The question is which of 12 crystals that contain gallium has a mean nearest-neighbour distance of 2.591 Å, within 0.020 Å. Candidates were calculated one after another with PET-OMat-S using UPET 0.3.1. The mean atomic mass of each candidate is already known and is listed below.

```json
[
  {"candidate": "AlGaIn2P4 (Pm)", "mean atomic mass (u)": 56},
  {"candidate": "Al5Ga2N7 (R3m)", "mean atomic mass (u)": 27},
  {"candidate": "GaNi2Ru (Heusler)", "mean atomic mass (u)": 72},
  {"candidate": "Ga3InAs4 (Amm2)", "mean atomic mass (u)": 78},
  {"candidate": "Al3Ga2InAs6 (P3m1)", "mean atomic mass (u)": 65},
  {"candidate": "Sc2GaN3 (Immm)", "mean atomic mass (u)": 34},
  {"candidate": "Ga3Sb2As (P3m1)", "mean atomic mass (u)": 88},
  {"candidate": "Ga5PtW2 (P4/mmm)", "mean atomic mass (u)": 114},
  {"candidate": "Ga4As2PN (Amm2)", "mean atomic mass (u)": 59},
  {"candidate": "AlGa5As6 (P3m1)", "mean atomic mass (u)": 69},
  {"candidate": "CaGa (Cmcm)", "mean atomic mass (u)": 55},
  {"candidate": "Al2GaInSb4 (Cm)", "mean atomic mass (u)": 91}
]
```

In the search, use was made of the tendency, seen in earlier results for crystals that contain gallium, of a higher mean atomic mass to go mostly with a larger mean nearest-neighbour distance.

The search was begun with Al2GaInSb4, for which 2.711 Å was obtained.

This result is too high, so a candidate with a lower mean atomic mass was taken next: Ga3InAs4, with a mean atomic mass of 78 u. It gave 2.514 Å.

A straight line through the last two results indicates a mean atomic mass near 83 u. Among those left, Ga3Sb2As (88 u) is nearest and gave 2.589 Å.

Since the result corresponds to the target of 2.591 Å, this crystal was taken as the one sought.